Matching a set density across crystals that contain mercury

Candidates are calculated one after another until one has a density of 8.163 g/cm³, within 0.040 g/cm³. The pool holds 11 crystals that contain mercury. The method is LDA in VASP 6.6.1. The mean atomic mass of each candidate is already known. The table lists it.

```
candidate,structure,mean atomic mass (u)
CaHg,CsCl type,120.3
HgPd2Sb,Heusler,133.8
Na2Hg2TeC,P-6m2,97.8
HgGeH6,Fm-3m,34.9
ZnHgSe2,R3m,106.0
Hg7Te5S2,Cm,150.4
ZnHgSe2,P3m1,106.0
HgCdSe2,P3m1,117.7
Hg2GeSe4,Aem2,112.8
Hg2GeSe4,I-4,112.8
CdHg2Te3,C222,149.4
```

Among crystals that contain mercury, a higher mean atomic mass mostly goes with a higher density. This rule comes from earlier results. It is used to pick the next candidate. The first candidate is HgCdSe2. Its density comes out as 7.039 g/cm³. The target is higher. Hence HgPd2Sb is tried, whose mean atomic mass is higher at 133.8 u. Its value is 12.796 g/cm³. The last two results, joined by a straight line, suggest a mean atomic mass of about 120.8 u. Among those left, CaHg (120.3 u) is closest, and it gives 8.137 g/cm³. With this result the search is complete after three runs. This crystal is the answer.